Selection of a crystal from crystals of space group Pmm2 that contain nitrogen by its formation energy

Target: a formation energy of -1.333 eV/atom, within 0.060 eV/atom. Candidates: 11 crystals of space group Pmm2 that contain nitrogen. Each is calculated in turn with PBEsol in VASP. Known values of the volume per atom from earlier calculations are listed for all candidates.

```
candidate	volume per atom (Å³)
In6As4PN	25.192
Ga2In2AsN3	15.780
Al6As4PN	19.895
MgGa2GeN4	11.633
NbVN2	9.549
In4SbN3	18.895
Ga6As4PN	20.026
AlIn3Sb2N2	21.916
Hf2TiCrN4	10.221
Hf3Nb5N8	10.744
CrMo7N8	9.588
```

The choice of candidates relies on earlier results for crystals of space group Pmm2 that contain nitrogen. There, the formation energy mostly rises with the volume per atom. Those with a larger volume per atom mostly have a higher formation energy.

First, Al6As4PN is tried. Its formation energy is -0.501 eV/atom. Too high. The next pick is MgGa2GeN4, whose volume per atom is smaller, at 11.633 Å³. It gives -0.592 eV/atom. Since the value is too high, NbVN2 follows. Its volume per atom of 9.549 Å³ is smaller. The calculation gives -1.324 eV/atom. This crystal matches the target of -1.333 eV/atom. The search is complete after three runs.